We look for the strain along [100] under uniaxial stress that brings the volume per atom of YSc3AlInN6 (Pmm2) to 11.833 Å³, to within 0.010 Å³, with MACE-MPA-0 calculations run in MACE. The available settings are -1.6, -0.8, 0, +0.8 and +1.6 %, and no others.

The run at -1.6 % comes first and returns 11.730 Å³.
So far the result is too low, and stretching a crystal usually gives it more volume. The search therefore moves to 0 % and obtains 11.829 Å³.
That meets the target 11.833 Å³ within the tolerance. Search complete after two runs.